For SiGe7 (Pmm2), I look for the biaxial strain in the (100) plane that brings the mean nearest-neighbour distance to 2.485 Å, with a tolerance of 0.004 Å. Each run is a PBE calculation in VASP 6.6.1. I can only run the calculation at the following settings: -3, -1.5, 0, +1.5 and +3 %.

I start with a run at 0 % and obtain 2.469 Å. My result is too low at this point. Since stretching a crystal usually moves its atoms apart, the next setting should be +1.5 %. It gives 2.486 Å. That is close enough to the target of 2.485 Å, and I stop after two runs.